# Matching a target elastic constant C11 within crystals of space group R3m

Looking among 11 crystals of space group R3m for an elastic constant C11 of 329.9 GPa within 10.0 GPa. Elastic constant C11 is calculated for one candidate at a time, with SevenNet-l3i5 in SevenNet. Mean nearest-neighbour distance for each candidate, from earlier calculations:

| candidate | mean nearest-neighbour distance (Å) |
|---|---|
| HfVSiC | 2.2436 |
| ZnSiN2 | 1.7894 |
| CdCuO2 | 2.0490 |
| AlNiIrRu | 2.5368 |
| In4AsP2N | 2.4392 |
| GePb2C | 2.5151 |
| AlAgAu | 2.6648 |
| Ge4Sn5Pb | 2.6895 |
| In4BiAsP2 | 2.6509 |
| TiNbPb2O6 | 2.1172 |
| AlNiCuIr | 2.4700 |

In earlier results for crystals of space group R3m, the elastic constant C11 is mostly lower when the mean nearest-neighbour distance is larger. This is used to pick candidates.

Beginning with AlNiIrRu, the result is 289.0 GPa.

The result is too low, so In4AsP2N follows, its mean nearest-neighbour distance smaller at 2.4392 Å. Result 96.0 GPa.

In4AsP2N moved away from the target, against the rule of thumb, so mean nearest-neighbour distance is not all that counts. The search continues. Since the result is too low, we choose ZnSiN2, whose mean nearest-neighbour distance of 1.7894 Å is smaller. The calculation gives 326.7 GPa.

This is the crystal sought, found after three runs.